Search for the strain along [0001] under uniaxial stress at which ZnHg6Te6Se (R3m) reaches a set density

I want to find the strain along [0001] under uniaxial stress at which ZnHg6Te6Se (R3m) has a density of 7.570 g/cm³, within 0.004 g/cm³. For this, I run PET-OMAD-S calculations in UPET. The set of settings I can compute is fixed to -1, 0, +1 and +2 %, and no other setting can be checked.

The first run, at 0 %, gives 7.627 g/cm³.

The result so far is too high. Since stretching a crystal usually lowers its density, I move to +2 %, which gives 7.570 g/cm³.

With this the target is met, and I close the search after two runs.